The question was which of these 14 crystals that contain ruthenium reaches a density of states near the Fermi level of 1.6 states/eV per atom, give or take 0.1 states/eV per atom. I worked through them one by one with r2SCAN in VASP 6.6.1. I should mention that the geometries were relaxed beforehand with PBEsol.

For guidance I used the known mean atomic mass of each candidate, given in this table.

```
candidate	mean atomic mass (u)
NiRuGe2 (P2_1/m)	76.26
Ta2Co3RhRu2 (C2/m)	105.47
Co3Ni3Ru2 (P4mm)	69.38
Al4CoPtRu2 (P4/mmm)	70.51
SrCaTaRuO6 (F-43m)	50.57
GaRu3 (Fm-3m)	93.23
Ni3RuSi3Ge (Pm)	54.25
Ru3Sb (Cu3Au type)	106.24
ScRuP (P-62m)	59.00
IrRu3Si4 (Pm)	75.97
YAl2Ru3 (P6/mmm)	74.35
Al4Ru3 (Cm)	58.73
Cr2RuMoN4 (Pmm2)	44.63
CoRu3Si3Ge (Pm)	64.88
```

Among crystals that contain ruthenium, a higher mean atomic mass has mostly gone with a higher density of states near the Fermi level in earlier results. I let that steer which candidate to try.

1. I started with YAl2Ru3, whose density of states near the Fermi level came out at 1.1 states/eV per atom.
2. That was too low. I tried GaRu3 next, with a mean atomic mass of 93.23 u, which is higher, and found 0.9 states/eV per atom.
3. GaRu3 moved the result away from the target despite its mean atomic mass, which shows that mean atomic mass isn't the whole story. The search went on from there. As the last result was too low, the search moved to a higher mean atomic mass and took Ru3Sb (106.24 u), giving 1.6 states/eV per atom.

That makes this the crystal I was after, matching 1.6 states/eV per atom closely enough.